# Screening films that contain barium by their electron affinity

We want a crystal with an electron affinity of 1.004 eV, give or take 0.070 eV, from a set of 12 films that contain barium. Each candidate gets its own HSE06@PBE calculation in GPAW. Relaxation of the structures was done separately, with PBE.

Earlier calculations give the band gap for each candidate:

```
candidate      crystal structure                     film  band gap (eV)
BaF2(111)               fluorite                    7.2 Å           7.97
BaCl2(010)                  Pnma                    9.4 Å           6.34
BaCaCl4(110)                   –  10 Å, Ca at the surface           5.65
BaS2(010)                   C2/c                    7.2 Å           2.18
BaSeS(010)                    Cc                    9.8 Å           2.18
BaCaF4(11-20)               R-3m                    8.4 Å           7.50
BaO2(001)                 I4/mmm                    6.9 Å           4.23
Ba2YTaO6(110)              Fm-3m                    9.0 Å           3.74
BaWO4(001)                I4_1/a                   12.9 Å           6.27
BaO(110)               rock salt                    9.9 Å           2.65
Ba2SO(11-20)                P3m1                    4.6 Å           3.04
BaCO3(11-20)                 R3m                   10.8 Å           5.55
```

The choice is guided by earlier results for films that contain barium. There, crystals with a larger band gap mostly had a smaller electron affinity.

1. Candidate one is BaO(110), which gives 1.125 eV.
2. The result is too high. We move to Ba2SO(11-20), whose band gap is larger at 3.04 eV, and get 1.485 eV.
3. With Ba2SO(11-20) the result moved further from the target, so the band gap is only a rough guide. We continue. Since the result is too high, we turn to BaO2(001), which has a larger band gap (4.23 eV). It gives 1.478 eV.
4. Since the result is too high, we turn to BaCaCl4(110), which has a larger band gap (5.65 eV). It gives 1.899 eV.
5. The result for BaCaCl4(110) moved away from the target, against the rule of thumb. So the band gap is not all that counts. Since the result is too high, we turn to BaF2(111), which has a larger band gap (7.97 eV). It gives 0.979 eV.

This is the crystal we were looking for, so the search stops here.